This section records a search for the strain along [001] under uniaxial stress at which the mean nearest-neighbour distance of GaAs (zinc blende) equals 2.467 Å to within 0.001 Å. All runs used Tersoff in LAMMPS 22 Jul 2025. The answer has to come from runs at 0, +1.5, +3 and +4.5 %, as I cannot run at any other setting.

My first run was at +3 %, and the result is 2.460 Å.

So far the value is too low. Since stretching a crystal usually moves its atoms apart, I moved to +4.5 %, which gives 2.467 Å.

That result lies close enough to the target of 2.467 Å, and the search stops after two runs.